**Searching crystals that contain oxygen for a desired degree of spin polarisation near the Fermi level**

The question here is which of 11 crystals that contain oxygen has a degree of spin polarisation near the Fermi level of 14.4 % to within 3.0 %. We calculate the degree of spin polarisation near the Fermi level candidate by candidate with r2SCAN+rVV10, using VASP 6.6.1. The crystal structures had been relaxed with rev-vdW-DF2 before these calculations. For guidance we list the known mean atomic mass of each candidate:

| candidate | mean atomic mass (u) |
|---|---|
| NiO (P4/nmm) | 37.35 |
| Cr2SeI2O (Pmm2) | 75.46 |
| Cr2TeCl2O (Pmm2) | 53.08 |
| Fe2SeSO (P-6m2) | 47.74 |
| Co2SeI2O (Pmm2) | 77.77 |
| Ti2AlFeO6 (Pmm2) | 27.46 |
| FeCuO4 (Amm2) | 30.56 |
| Ni3GeO4 (Cm) | 39.09 |
| La2AlFeO6 (Pmmm) | 45.66 |
| CdFeO2 (P4/mmm) | 50.06 |
| Cr2TeI2O (Pmm2) | 83.57 |

Earlier results for crystals that contain oxygen show that those with a higher mean atomic mass mostly have a higher degree of spin polarisation near the Fermi level, and we use this to guide the choice among them.

We begin with FeCuO4, whose degree of spin polarisation near the Fermi level comes out at 1.2 %. The result falls short of the target, which points to a higher mean atomic mass. We therefore take NiO (37.35 u) and obtain 3.6 %. Since the value is too low, the next candidate should have a higher mean atomic mass. We chose La2AlFeO6, with 45.66 u, and found 26.5 %. A straight line through the last two results puts the target at a mean atomic mass of about 41.27 u. Of the candidates left, Ni3GeO4 comes nearest, with 39.09 u, and it gives 12.6 %. This is close enough to 14.4 % to satisfy the tolerance, and we take this crystal as the result.